Candidates: 12 crystals of space group R3c that contain sulfur. Target formation energy: −1.021 eV/atom, within 0.030 eV/atom. Method: PBE in VASP, one candidate at a time. The table below gives the known mean atomic mass of each candidate.

```
candidate	mean atomic mass (u)
NaTaS3	60
LiSbS3	45
TiCrS3	39
Ag3BiS3	90
ZnSnS3	56
NaNbS3	42
Ag3AsS3	71
AlGaS3	39
ZnGeS3	47
GaInS3	56
MnGeS3	45
K3SbS4	46
```

Among crystals of space group R3c that contain sulfur, a higher mean atomic mass mostly goes with a higher formation energy. Earlier results show this. The choice of candidate follows it.

The first candidate is K3SbS4. Its formation energy comes out at −0.891 eV/atom.

The result is too high. Next is TiCrS3, with a lower mean atomic mass (39 u). It gives −1.012 eV/atom.

The result for TiCrS3 is −1.012 eV/atom, which meets the target. The search is done.